## Finding the pressure that gives CoPd (R-3m) a chosen volume per atom

At what pressure does the volume per atom of CoPd (R-3m) come to 12.81 Å³, within 0.02 Å³? Calculations with PBEsol in Quantum ESPRESSO answer this. The available settings are limited to 0, 1.5, 3, 4.5 and 6 GPa.

The first run, at 4.5 GPa, gives 12.55 Å³. Our current value is too low, and pressure lowers the volume per atom. The search therefore moves to 1.5 GPa, which gives 12.72 Å³. From a straight line through the previous two runs, the estimate is about −0.1 GPa. The next run is at 0 GPa, as near to it as we can get, giving 12.81 Å³. The result is close enough to the target, so we are done after three runs.